Calculations with PET-MAD-S 1.6 in UPET 0.3.1 seek the pressure at which the mean nearest-neighbour distance of Ru (hcp) equals 2.639 Å, within 0.001 Å. Runs can be made at 0, 2, 4, 6 and 8 GPa only.

The first run is made at 0 GPa. The result is 2.645 Å.

So far the value was too high. The search moved to 2 GPa because pressure usually brings the atoms closer together. This run gave 2.639 Å.

The value is within the tolerance of the target, so the search stopped.